We searched among 10 crystals that contain rhodium for one with a Fermi velocity of 1.62 ×10⁵ m/s, within 0.20 ×10⁵ m/s, calculating the Fermi velocity of one candidate at a time with WC in SIESTA.

The mean atomic mass of each candidate was already known and was listed in the table below.

```
candidate  structure  mean atomic mass (u)
RhBi       NiAs type                 155.9
NaRhO2          R-3m                  39.5
TaCuRhRu        P4mm                 112.1
Al3Rh         P4/mmm                  46.0
RhSn       NiAs type                 110.8
NiRhRu2         Pmmm                  90.9
FeRh       CsCl type                  79.4
Cd2Rh         P4/mmm                 109.2
NiRh            R-3m                  80.8
TiTaRhRu        P4mm                 108.2
```

Among crystals that contain rhodium, earlier results showed that the Fermi velocity was mostly higher where the mean atomic mass was higher. The search followed this trend.

For the first candidate, Cd2Rh, the calculation gave 7.67 ×10⁵ m/s. Being too high, the result led to the choice of NaRhO2, a crystal with a lower mean atomic mass of 39.5 u, which yielded 1.52 ×10⁵ m/s. With the value inside the tolerance around the target of 1.62 ×10⁵ m/s, this crystal was the answer, found after two runs.